The goal is the thickness of a film with (110) faces at which GaSb (zinc blende) has a minimum direct gap of 0.46 eV, to within 0.05 eV. Each run uses LDA in SIESTA. The structures were relaxed beforehand with PBE. Runs are possible only at 4.4, 8.8, 13.2 and 17.6 Å.

The first run, at 17.6 Å, gives 0.33 eV. The value from the first run is too low. That run used an extreme setting, so every remaining setting lies on one side. We try 8.8 Å next and get 0.82 eV. Of the runs at 8.8 Å and 17.6 Å, one is above the target and one below. The next run, at 13.2 Å, between the two, gives 0.49 eV. Close enough to the target of 0.46 eV. The search ends after three runs.